**The pressure needed for a given band gap of TiSnPb2O6 (Pmm2)**

At which pressure does the band gap of TiSnPb2O6 (Pmm2) reach 2.17 eV, within 0.02 eV? Calculations with PBEsol in SIESTA answer the question. Calculations are available only at 0, 2, 4, 6 and 8 GPa.

The calculation at 0 GPa, the first in the series, gives 1.84 eV. The search began at the end of the range of settings, where the result came out too low. This leaves settings on one side only. With 4 GPa the calculation gives 2.07 eV. By a linear estimate from the last two runs, the target lies at about 5.7 GPa. The closest setting that can be used is 6 GPa, and it gives 2.17 eV. Since the value is now within the tolerance, no further runs are needed. The search took three runs in all.